**Phonon-limited resistivity at 300 K as a selection criterion for crystals that contain aluminium**

Among 13 crystals that contain aluminium, the one with a phonon-limited resistivity at 300 K of 50.86 μΩ cm, within 2.00 μΩ cm, is sought. The phonon-limited resistivity at 300 K is calculated with r2SCAN in the unnamed code for one candidate at a time.

Below, each candidate is listed with its Drude plasma energy from earlier calculations.

```
candidate            Drude plasma energy (eV)
Al3NiRu2 (P-3m1)                        5.224
TiAl (P-3m1)                            4.524
Al5Ag (Pmmm)                            9.464
AlAgPtRu (F-43m)                        5.182
Al3Rh2Ru (P4/mmm)                       4.967
Al3CuRu2 (P4/mmm)                       5.249
Al3Cu2Ru (P4/mmm)                       5.593
AlGaNi2 (Heusler)                       7.346
AlNi2Cu (P4/mmm)                        4.061
Al2PtRu (P4/mmm)                        4.974
LaAl2 (cubic Laves)                     3.787
ScHfAl (P4/nmm)                         2.805
AlCu (R-3m)                             8.170
```

Earlier results for crystals that contain aluminium show that those with a higher Drude plasma energy mostly have a lower phonon-limited resistivity at 300 K. This is used to guide the choice of candidates.

The first candidate is Al3Cu2Ru, for which a phonon-limited resistivity at 300 K of 6.82 μΩ cm is obtained. A lower Drude plasma energy is sought in the next candidate because the last result lies below the target. This leads to ScHfAl, with 2.805 eV, which gives 69.83 μΩ cm. A linear estimate from the last two results places the target near a Drude plasma energy of 3.644 eV. The closest remaining candidate is LaAl2, at 3.787 eV, which yields 51.21 μΩ cm. The target is thereby met within the tolerance, and this crystal is taken as the one looked for.